MgTe (wurtzite): the thickness of a film with (10-10) faces required for a given band gap

For MgTe (wurtzite), the thickness of a film with (10-10) faces was sought at which the band gap equals 2.836 eV, within 0.020 eV. The answer was obtained from PBE calculations in VASP. Calculations are restricted to the settings 4, 8, 12 and 16 Å, and no others can be run.

The search was started at 16 Å, where 2.382 eV was obtained.

Since the first run already used an extreme setting and its value came out too low, the search could only continue in one direction. The next run was made at 12 Å, which gave 2.415 eV.

The direction was right but the step too short, so the search went on to 8 Å, which gave 2.481 eV.

Going further in the same direction, a run at 4 Å was made, giving 2.840 eV.

This agrees with the target of 2.836 eV within the tolerance. In total, four runs were made.